# Search for a target band gap among crystals with the zinc-blende structure

This section looks for a band gap of 1.066 eV, to within 0.080 eV, among 9 crystals with the zinc-blende structure. The band gap of each candidate is computed separately with PBE+U in VASP 6.6.1.

The mean atomic mass of each candidate is already known and is listed below.

```
candidate  mean atomic mass (u)
CuCl                       49.5
CdS                        72.2
ZnSe                       72.2
ZnS                        48.7
CdSe                       95.7
ZnTe                       96.5
CuBr                       71.7
MgSe                       51.6
HgSe                      139.8
```

Among crystals with the zinc-blende structure, a higher mean atomic mass has mostly gone with a smaller band gap in earlier results, and the search uses this as a guide.

1. For the first candidate, ZnS, the band gap comes out as 2.445 eV.
2. This is too high, so a crystal with a higher mean atomic mass is next: CdSe, with a mean atomic mass of 95.7 u. It gives 0.487 eV.
3. Being below the target, this calls for a lower mean atomic mass. CdS, at 72.2 u, gives 1.036 eV.

This crystal meets the target of 1.066 eV within the tolerance, and the search stops.